# Reaching a chosen mean nearest-neighbour distance in TaMo5N6 (C2/m) by adjusting pressure

The question here concerns TaMo5N6 (C2/m): what pressure brings its mean nearest-neighbour distance to 2.1740 Å, give or take 0.0006 Å? Calculations with PET-OMat-S, carried out in UPET 0.3.1, provide the answer. In answering it, we can draw only on calculations at 0, 2, 4 and 6 GPa, the settings at which runs are possible.

We begin at 6 GPa, where the calculation yields 2.1658 Å.
The result up to this point is too low. It is known that pressure usually brings the atoms closer together, so the setting has to be shifted accordingly, and with 4 GPa the calculation gives 2.1696 Å.
A straight line through the last two runs reaches the target at about 1.7 GPa. The nearest available setting is 2 GPa, and there the result is 2.1736 Å.
That is within the tolerance around the target of 2.1740 Å, which brings the search to an end.